### Searching crystals that contain gallium for a target mean nearest-neighbour distance

Search among 8 crystals that contain gallium for a mean nearest-neighbour distance of 2.50 Å within 0.02 Å, calculating one candidate at a time with PET-OMat-S in UPET. Mean atomic mass, already known, for each candidate:

```
candidate          mean atomic mass (u)
ScAl2GaN4 (P2/m)                  28.08
Ga3InAs4 (Amm2)                   77.96
AlGa5SbAs5 (P3m1)                 72.66
Ga2PbH2 (P-3m1)                   69.73
GaAuS2 (I-42d)                    82.70
AlGa5P6 (P31m)                    46.79
AlGa4In3Sb8 (Pm)                 101.53
Ti2AlGaO6 (R3)                    28.84
```

Earlier results for crystals that contain gallium show that those with a higher mean atomic mass mostly have a larger mean nearest-neighbour distance. This guides the choice.

Run 1 is Ti2AlGaO6, with mean nearest-neighbour distance at 1.94 Å. That is too low, so the next candidate has a higher mean atomic mass: Ga3InAs4, with 77.96 u. It gives 2.51 Å. 2.51 Å for Ga3InAs4 meets the target of 2.50 Å, after two runs.